The aim is to find the share of Zr replaced by Hf at which the lattice parameter b of ZrSe2 (Pca2_1) reaches 6.3073 Å, within 0.0020 Å. This is determined by calculations with PET-OMAD-S in UPET. Calculations are available only at the following settings: 0, 25, 50, 75 and 100 %.

The first run, at 100 %, gives 6.2969 Å. The first run used the extreme setting at one end of the available range, and its value was already too low. Only settings on one side of it could therefore raise the value, and the next run used 75 %, which gave 6.3060 Å. This lies within the tolerance of the target value, and the search ends here.